# Locating a desired elastic constant C13 among crystals that contain indium

Among 12 crystals that contain indium, we searched for one with an elastic constant C13 of 14.25 GPa, within 3.00 GPa, calculating the elastic constant C13 with PET-OMat-S in UPET 0.3.1 for one candidate at a time.

Earlier calculations had provided the volume per atom for every candidate, as summarised in the following table.

```json
[
  {"candidate": "GaIn2B2P5 (R3m)", "volume per atom (Å³)": 18.9},
  {"candidate": "LiInTe2 (P3m1)", "volume per atom (Å³)": 30.7},
  {"candidate": "In4AgAu (P4/mmm)", "volume per atom (Å³)": 25.2},
  {"candidate": "InFe2Co4Si (R-3m)", "volume per atom (Å³)": 12.2},
  {"candidate": "In7Ni4Cu3 (P3m1)", "volume per atom (Å³)": 20.1},
  {"candidate": "GaIn5P6 (P31m)", "volume per atom (Å³)": 25.4},
  {"candidate": "LiLa2ZnIn2 (P-6m2)", "volume per atom (Å³)": 26.6},
  {"candidate": "In8Ni2AgAu (P422)", "volume per atom (Å³)": 20.8},
  {"candidate": "In2NiSnO6 (P-6m2)", "volume per atom (Å³)": 13.0},
  {"candidate": "ScAl2InN4 (P3m1)", "volume per atom (Å³)": 12.9},
  {"candidate": "InTlCo2Cu2 (P-6m2)", "volume per atom (Å³)": 15.1},
  {"candidate": "InBO3 (R-3c)", "volume per atom (Å³)": 10.9}
]
```

Previous results on crystals that contain indium showed the volume per atom and the elastic constant C13 mostly moving in opposite directions, those with a larger volume per atom having a lower elastic constant C13. This guided the search.

1. The calculation for In7Ni4Cu3, the first candidate, yielded 47.98 GPa.
2. The value lay above the target, and the search moved to a larger volume per atom. The candidate LiLa2ZnIn2, with a volume per atom of 26.6 Å³, gave 35.83 GPa.
3. The result exceeded the target, so a candidate with a larger volume per atom was calculated next. For LiInTe2, with 30.7 Å³, the result was 16.03 GPa.

This value fell within the tolerance, so the crystal was accepted and the search was concluded.